The question here is which biaxial strain in the (010) plane gives ZrMoO5 (Pm) a minimum direct gap of 1.037 eV, within 0.040 eV. I calculated it with PBEsol in Quantum ESPRESSO. The only settings available for runs are -2, -1, 0, +1 and +2 %.

Starting at +1 %, I get 1.337 eV. Since the result is too high and I could not yet tell which way to move, I tried 0 %: 1.129 eV.

Still short of the target in the same direction. At -1 % the result is 0.943 eV. Between -1 % and 0 % there is no further setting to try, and neither result is close enough to 1.037 eV. The nearer of the two is 0 %, at 1.129 eV. If the result changed linearly between them, the target would be reached near -0.5 %.